### Screening of crystals that contain niobium for a chosen formation energy

The question here is which of 9 crystals that contain niobium has a formation energy of -0.956 eV/atom, within 0.040 eV/atom. I calculated the formation energy for one candidate at a time with r2SCAN in GPAW 26.7.0. The table below lists the volume per atom of each candidate, taken from earlier calculations.

| candidate | structure | volume per atom (Å³) |
|---|---|---|
| TaNb3VN5 | Cm | 10.4 |
| TaNb2WP4 | Amm2 | 15.5 |
| HfTaNb2C4 | Cmmm | 11.5 |
| Nb3Al2Mo3 | Pmm2 | 16.2 |
| Nb6GaPb | Pm-3 | 18.2 |
| Nb6CN2 | P-31m | 13.6 |
| Ti3TaNbRu5 | Pm | 15.0 |
| ZrNbN2 | R-3m | 11.3 |
| NbNi3 | Pmmn | 12.1 |

The choice was guided by earlier results for crystals that contain niobium, in which a larger volume per atom mostly came with a higher formation energy.

A first calculation for Nb6GaPb gave -0.097 eV/atom. The value was too high. Nb6CN2 has a smaller volume per atom (13.6 Å³) and gave -0.928 eV/atom. With this result inside the tolerance, this crystal is the one sought, found after two runs.